Which of 10 crystals of space group P3m1 comes to a minimum direct gap of 1.83 eV, within 0.10 eV, was determined through successive GLLB-SC calculations in GPAW 26.7.0, one candidate per run. All calculations start from geometries that had been relaxed with HSE06.

The table below gives the known mean atomic mass of every candidate.

| candidate | mean atomic mass (u) |
|---|---|
| ScBN2 | 21 |
| AlAgS2 | 50 |
| SiGe | 50 |
| AlGa2N3 | 35 |
| GaInP2 | 62 |
| MgSnPbSe3 | 98 |
| ZnHgPbSe3 | 118 |
| AgGaS2 | 60 |
| ZnSnPbSe3 | 105 |
| SiC | 20 |

Earlier results for crystals of space group P3m1 show that those with a higher mean atomic mass mostly have a smaller minimum direct gap, and this trend guided the choice.

1. The search begins with AlGa2N3, which gives 4.00 eV.
2. As the value is above the target, MgSnPbSe3 is chosen next for its higher mean atomic mass of 98 u, and it gives 0.76 eV.
3. Too low a value calls for a lower mean atomic mass, so GaInP2, with 62 u, follows and gives 1.16 eV.
4. The value being too low, the search turns to AlAgS2, which has a lower mean atomic mass (50 u). Its calculated value is 3.21 eV.
5. According to a linear estimate, the target corresponds to a mean atomic mass of about 58 u. The candidate closest to this among those left is AgGaS2 (60 u), with a result of 2.10 eV.

The search ended without a match. Taken together, the results and the rule that guided the search place the sought crystal at a mean atomic mass between 60 u and 62 u, yet none of the remaining candidates falls within that interval. The closest value obtained was that of AgGaS2, at 2.10 eV.